# Selecting among crystals of space group I-4m2 by formation energy

One candidate at a time, SOGGA calculations in VASP give the formation energy of 10 crystals of space group I-4m2, until one reaches -0.848 eV/atom within 0.090 eV/atom. The following table lists the mean nearest-neighbour distance for each candidate, taken from earlier calculations.

```
candidate   mean nearest-neighbour distance (Å)
MgZn2SeS2                                2.3664
Hf4CN2                                   2.2164
Zn2CdSeS2                                2.3783
ZrHfSiGeO8                               1.7596
Zr2SiGeO8                                1.7618
Hf2SiGeO8                                1.7569
Zr4CN2                                   2.2428
Ti4CN2                                   2.0560
Nb4CN2                                   2.1456
Zn2BeSeS2                                2.2445
```

In crystals of space group I-4m2, the formation energy is mostly higher when the mean nearest-neighbour distance is larger, as earlier results show. The search uses this trend to pick candidates.

The first candidate is ZrHfSiGeO8, with a formation energy of -2.938 eV/atom.

The result lies below the target. Next is MgZn2SeS2, whose mean nearest-neighbour distance of 2.3664 Å is larger, and the calculation gives -0.896 eV/atom.

This crystal is the one that was looked for, and the search ends after two runs.